The pressure is sought at which AlP (wurtzite) has a volume per atom of 20.585 Å³ within 0.040 Å³. Each run is a MACE-MPA-0 calculation in MACE. Calculations are available only at 0, 1, 2, 3 and 4 GPa.

At 0 GPa, the first result is 20.796 Å³. So far the value is too high, and pressure lowers the volume per atom. This points to 1 GPa, which gives 20.575 Å³. This meets the target within the tolerance, and no further runs are needed.